**Matching a set formation energy within a group of crystals of space group Imm2**

Among 13 crystals of space group Imm2, one with a formation energy of -1.08 eV/atom (tolerance 0.04 eV/atom) is sought. Each candidate is calculated in turn with PBEsol in the unnamed plane-wave code. Earlier calculations give the volume per atom of each candidate:

| candidate | volume per atom (Å³) |
|---|---|
| Ga5AsP4 | 20.6 |
| Al5CoPd3 | 13.9 |
| MgHg2S3 | 24.3 |
| CsRb5O6 | 22.2 |
| Al3In2P5 | 22.3 |
| Zr3HfN4 | 11.7 |
| TaNbP2 | 15.5 |
| La3Sc | 31.6 |
| ZrAu7Pt | 17.2 |
| Ga2InN3 | 12.6 |
| In3As2P | 27.2 |
| AgSi2P3 | 19.1 |
| MgCdHg3Te5 | 34.2 |

For crystals of space group Imm2, earlier results link a larger volume per atom mostly to a higher formation energy. The next candidate is picked accordingly.

For AgSi2P3, tried first, the formation energy comes out at -0.13 eV/atom. Too high. Next is Zr3HfN4, whose volume per atom is smaller (11.7 Å³). Result: -1.88 eV/atom. By a straight line through the last two results, the target lies at a volume per atom of about 15.1 Å³, so TaNbP2 (15.5 Å³) is next: -1.07 eV/atom. So this crystal is the one sought.